BiSb3Te5Se (R3m): finding the shear strain between [100] and [010] that gives a chosen mean nearest-neighbour distance

For BiSb3Te5Se (R3m), the mean nearest-neighbour distance depends on the shear strain between [100] and [010]. Runs with PBE+D3(BJ) in the unnamed code are used to find where it equals 3.001 Å, within 0.001 Å. Only the settings 0, +0.75, +1.5 and +2.25 % can be computed.

A first calculation at +0.75 % gives 3.005 Å.

With the value above the target, a probe at +2.25 % follows. It returns 2.997 Å.

A straight line through the last two runs reaches the target at about +1.50 %. The nearest available setting is +1.5 %, and it gives 3.001 Å.

The tolerance is satisfied. The search therefore ends.